# CsGeI2Br (Pmmm): volume per atom controlled by strain along [100] under uniaxial stress

At what strain along [100] under uniaxial stress does CsGeI2Br (Pmmm) have a volume per atom of 40.927 Å³, within 0.050 Å³? Calculations with PBE in VASP answer this. The data cover the settings -2, -1, 0, +1 and +2 % and no others.

The first run, at 0 %, gives 40.662 Å³.

At this point the value is too low. From physics, stretching a crystal usually gives it more volume, so +1 % comes next, with a result of 40.927 Å³.

The search is complete after two runs, since the result lies within the tolerance.